At what strain along [010] under uniaxial stress does BaNi2GeAs (C2/m) have a volume per atom of 20.277 Å³, within 0.005 Å³? SevenNet-0 runs in SevenNet are used to find out. At -2, -1, 0, +1 and +2 % a run is possible, and at no other setting.

At 0 %, the first result is 20.293 Å³. Current value: too high. It is known that stretching a crystal usually gives it more volume. Accordingly, −1 % comes next and gives 20.266 Å³. The search ends without a match. Between the neighbouring settings −1 % and 0 % the target of 20.277 Å³ is crossed, yet both results miss the tolerance. −1 % comes closest, at 20.266 Å³. Linear interpolation puts the target near −0.6 %.